There are 10 single layers to choose from, and the target is an electron affinity of 5.2 eV, within 0.1 eV. Each candidate gets its own optB86b-vdW calculation in VASP. These values rest on structures that had already been relaxed with a different method, PBE+D3(BJ). Each candidate's band gap has been calculated before, and the values are listed below.

```
candidate  band gap (eV)
MgCdCl4            4.169
ZrHfSe2S2          0.446
ZnWO4              3.545
GaInSe2            1.587
WMoSe4             1.521
WSeS               1.792
Hf2TiS6            0.546
LaIO               3.399
WMoS4              1.798
AgNO2              1.325
```

A useful pattern holds for single layers in earlier results: a larger band gap mostly comes with a smaller electron affinity. To begin, GaInSe2 is calculated. Its electron affinity is 4.4 eV. Below the target, then. Next in line is ZrHfSe2S2, chosen for its smaller band gap of 0.446 eV, and it gives 5.4 eV. The last two points suggest, along a straight line, a band gap near 0.674 eV. Among those left, Hf2TiS6 is closest at 0.546 eV, and its result is 5.7 eV. With Hf2TiS6, the value drifts away from the target despite the rule of thumb. So band gap is only part of the picture, and the search carries on. Since the value is above the target, AgNO2 follows, its band gap of 1.325 eV being larger. It returns 5.2 eV. This is the crystal the search was looking for, found after four runs.